To find out at which biaxial strain in the (11-20) plane the mean nearest-neighbour distance of Al2O3 (R-3c) equals 1.8588 Å to within 0.0006 Å, a series of PET-MAD-S 1.6 calculations was run in UPET. Only the settings -0.75, 0, +0.75 and +1.5 % were available for the runs.

Starting at 0 %, the calculation returns 1.8571 Å. It is known that stretching a crystal usually moves its atoms apart. As the current value was too low, this pointed towards +1.5 %, and that run returned 1.8605 Å. According to a straight line through the last two points, the target lies at about +0.75 %. The nearest setting that can be used is +0.75 %, which gives 1.8587 Å. This meets the target of 1.8588 Å within the tolerance, which brought the search to an end.